Using PBE in VASP 6.6.1, candidates from 13 crystals of space group C2/m are calculated one after another until one has an effective hole mass of 2.998 mₑ, within 0.100 mₑ.

For each candidate, the minimum direct gap from earlier calculations is as follows.

| candidate | minimum direct gap (eV) |
|---|---|
| YScBN3 | 0.7 |
| Pb6S5O | 0.4 |
| Na2In2S3 | 1.4 |
| Ga4SnO8 | 1.9 |
| TiZnTl2S4 | 0.5 |
| Y2Sc2InN5 | 1.3 |
| Pb6Te5O | 0.7 |
| TiSiSn2O8 | 1.8 |
| Ga2In2SiO8 | 1.6 |
| BaTi2O5 | 2.4 |
| Mg6ZnGeSe8 | 1.3 |
| LiNbO3 | 3.8 |
| LiAg3I4 | 1.3 |

Earlier results for crystals of space group C2/m show that those with a larger minimum direct gap mostly have a larger effective hole mass. This guides the choice here.

1. For Pb6Te5O, the first candidate, the result is 0.194 mₑ.
2. Too low. Next comes Ga4SnO8, with a larger minimum direct gap of 1.9 eV, giving 2.960 mₑ.

With this result the search is complete: this crystal meets 2.998 mₑ.